**Bulk modulus as a criterion for choosing among crystals that contain zinc**

This entry searches 13 crystals that contain zinc for a bulk modulus of 189.8 GPa, allowing a deviation of 4.0 GPa. Each candidate is calculated separately with PBEsol in VASP. The formation energy of each candidate, known from earlier calculations, is listed in the table below.

| candidate | structure | formation energy (eV/atom) |
|---|---|---|
| Mg3ZnO4 | Cm | -2.43 |
| ZnSnAs2 | P-4m2 | -0.14 |
| ZnBeHgTe3 | P3m1 | -0.23 |
| MgZn8CdO10 | P3m1 | -1.55 |
| Zn2Cd3Hg3Se8 | Cmm2 | -0.44 |
| NaZnCuTe2 | P-4m2 | -0.24 |
| Mg3Zn2CdTe6 | Cm | -0.59 |
| ZnInCdCuS4 | I-4 | -0.61 |
| MgZn5O6 | R3 | -1.70 |
| HfZnO3 | R3c | -2.73 |
| ZnCu3S4 | P-43m | -0.33 |
| Mg3ZnSiGeO8 | P3m1 | -2.40 |
| Mg3ZnTe4 | P-43m | -0.70 |

Within crystals that contain zinc, earlier calculations show that a lower bulk modulus mostly accompanies a higher formation energy. Candidates are chosen with this in mind.

1. The search begins with ZnSnAs2. Its bulk modulus is calculated to be 61.5 GPa.
2. Being too low, this result points to a crystal with a lower formation energy. The choice falls on HfZnO3 (-2.73 eV/atom), which yields 189.0 GPa.

This crystal therefore meets the requirement, and the search ends.